The aim is to identify, from 16 crystals of space group P-3m1, a crystal whose minimum direct gap equals 1.213 eV with a tolerance of 0.200 eV. Candidates are calculated one after another with MS2 in VASP 6.6.1. The geometries used here were obtained from earlier relaxations with PBEsol.

The table below lists the previously known mean atomic mass of each candidate.

| candidate | mean atomic mass (u) |
|---|---|
| BaCd2P2 | 84.82 |
| Ce2TiO6 | 47.12 |
| AlGa2InO6 | 37.72 |
| SrCd2Sb2 | 111.19 |
| Lu2O3 | 79.59 |
| Ce2SnO6 | 54.99 |
| LaGa2BiO6 | 58.33 |
| ScGa2InO6 | 39.52 |
| Ce2HfO6 | 61.64 |
| Y2O3 | 45.16 |
| Y2ScN3 | 44.13 |
| BaCd2As2 | 102.40 |
| LaY2N3 | 59.79 |
| YGa2InO6 | 43.92 |
| SrMg2Sb2 | 75.95 |
| Sc2O3 | 27.58 |

In the case of crystals of space group P-3m1, earlier work shows that a higher mean atomic mass is largely associated with a smaller minimum direct gap, and the search is steered accordingly.

The first candidate, BaCd2As2, gives a minimum direct gap of 0.594 eV. The result is below the target, so BaCd2P2, with a lower mean atomic mass of 84.82 u, is calculated next and gives 1.249 eV. Agreement with 1.213 eV is achieved within the tolerance, identifying this crystal as the one sought.